**Finding the biaxial strain in the (001) plane at which CuO (P4_2/mmc) reaches a target mean nearest-neighbour distance**

We sought the biaxial strain in the (001) plane at which the mean nearest-neighbour distance of CuO (P4_2/mmc) reaches 1.946 Å, within 0.001 Å, using PBE calculations in Quantum ESPRESSO 7.5. Within this study, runs can be made at -4.5, -3, -1.5 and 0 % and at no other setting.

At 0 %, the initial calculation yields 1.957 Å. At this stage the result was too high. It is known that stretching a crystal usually moves its atoms apart, so -3 % was chosen next, giving 1.946 Å. No further settings were tried, as this value falls within the tolerance. The search thus required two runs.